## Locating a wanted formation energy among crystals of space group I4/mcm

We look for the crystal among 11 crystals of space group I4/mcm whose formation energy is -1.752 eV/atom, within 0.100 eV/atom, and calculate the formation energy of one candidate at a time with SevenNet-l3i5 in SevenNet 0.13.0. The following table reports the volume per atom of each candidate as known from earlier calculations.

```
candidate  volume per atom (Å³)
WAs2                       17.0
Cr2B                        9.4
FeSn2                      19.1
Al5Co                      15.6
AgAuF4                     15.8
LaGaO3                     12.1
LuAlO3                     10.0
Hf2Ni                      17.9
RbO3                       20.0
NaAuF4                     14.8
TiSb2                      21.9
```

The choice follows a trend from earlier results for crystals of space group I4/mcm: those with a larger volume per atom mostly have a higher formation energy.

A calculation for WAs2, the first candidate, yields -0.009 eV/atom. Too high, so we pick a crystal with a smaller volume per atom. The choice is LuAlO3, at 10.0 Å³, which gives -3.272 eV/atom. The linear estimate from the two latest results points to a volume per atom near 13.3 Å³. The closest remaining candidate is LaGaO3, at 12.1 Å³, which yields -2.668 eV/atom. The last two results, joined by a straight line, reach the target at a volume per atom of about 15.3 Å³. Next comes Al5Co, the closest left at 15.6 Å³, which gives -0.337 eV/atom. From the last two results, a linear estimate places the target at a volume per atom of about 13.5 Å³. We choose NaAuF4, whose volume per atom of 14.8 Å³ is nearest, and obtain -1.754 eV/atom. This crystal fits the target of -1.752 eV/atom, and the search concludes after five runs in total.